The question considered is which biaxial strain in the (11-20) plane brings the band gap of ZnGeO3 (R-3) to 4.417 eV, with a tolerance of 0.008 eV. It is answered by HSE06 calculations in VASP. The crystal structures were relaxed beforehand with r2SCAN. Results exist for the settings -2.25, -1.5, -0.75 and 0 % only. Intermediate settings were not computed.

A first calculation at 0 % gives 4.361 eV. A value that is too low at the outermost setting leaves only one direction open. This was the outcome of the first run, and the search continued with -1.5 %, which gave 4.473 eV. On a straight line through the last two results, the target lies at approximately -0.75 %. At -0.75 %, the closest available setting, the value is 4.423 eV. This is within the tolerance, and the search ends here.